**Search among crystals that contain niobium for a specified Fermi velocity**

The question addressed here is which of 14 crystals that contain niobium reaches a Fermi velocity of 2.49 ×10⁵ m/s, with a tolerance of 0.20 ×10⁵ m/s. It is answered by calculating the Fermi velocity with rVV10 in VASP 6.6.1, candidate by candidate. The table below shows the volume per atom of each candidate, as obtained in earlier calculations.

```
candidate     structure  volume per atom (Å³)
NbS2          CdI2 type                 19.86
NbRu3        Cu3Au type                 15.14
NbCoSb     half-Heusler                 18.32
TaNbSi             P3m1                 18.14
NbV           CsCl type                 16.11
TaNbN              P3m1                 14.06
NbVP2              Imm2                 15.12
TaNb          CsCl type                 18.62
NbTe2               R3m                 28.09
TiNbN2           P4/mmm                 10.49
HfNbN2           P4/mmm                 11.53
NbW           CsCl type                 17.38
NbN           NiAs type                 11.01
ZrNbN2           P4/mmm                 11.75
```

The search is guided by earlier results for crystals that contain niobium: in these, a larger volume per atom is mostly accompanied by a lower Fermi velocity. For the first candidate, TaNb, the calculation yields 5.37 ×10⁵ m/s. With the value too high, NbTe2 is chosen next for its larger volume per atom of 28.09 Å³. The calculation returns 2.36 ×10⁵ m/s. This is close enough to the target of 2.49 ×10⁵ m/s, and the search concludes with this crystal after two runs.